Selection from crystals that contain tin by transverse speed of sound

Among 9 crystals that contain tin, one with a transverse speed of sound of 1.3 km/s, within 0.1 km/s, was sought. Each candidate was calculated in turn with MACE-MPA-0 in MACE. For each candidate the volume per atom was known from earlier calculations, as listed in the following table.

| candidate | structure | volume per atom (Å³) |
|---|---|---|
| Ge2Sn2TeSe3 | Cm | 27.299 |
| SrSn2PbO6 | P4/mmm | 13.892 |
| In2CuSn3 | P6_3/mmc | 26.300 |
| Sr3Ti2SnO9 | P-3m1 | 12.738 |
| Zr2AuIrSn2 | R3m | 22.435 |
| CaMgSnPBr3 | Pmmm | 28.410 |
| MgCo6Sn6 | P6/mmm | 16.243 |
| HfSi2SnO8 | P1 | 19.335 |
| Ba2Zr4SnPbO12 | Amm2 | 15.329 |

For crystals that contain tin, a larger volume per atom had mostly gone with a lower transverse speed of sound in earlier results, and this was used to decide which candidate to try.

The calculation for MgCo6Sn6, taken first, gave 2.3 km/s.

This was too high, so a crystal with a larger volume per atom came next: In2CuSn3, whose volume per atom was 26.300 Å³. It gave 1.3 km/s.

This one fell within the tolerance and was taken as the result of the search for 1.3 km/s.